The question here is which pressure gives NiPd2PtSi4 (Pm) a volume per atom of 13.648 Å³, within 0.020 Å³. I calculated it with PBEsol in VASP. I have 0, 1.5, 3, 4.5 and 6 GPa to choose from when setting up runs, and nothing in between.

Starting at 6 GPa, I get 13.555 Å³. The result so far is too low. Since pressure lowers the volume per atom, I moved to 3 GPa, which gives 13.759 Å³. Drawing a straight line through the last two results puts the target near 4.6 GPa. So next is 4.5 GPa, giving 13.655 Å³. This meets the target of 13.648 Å³ within the tolerance, and I stopped after three runs.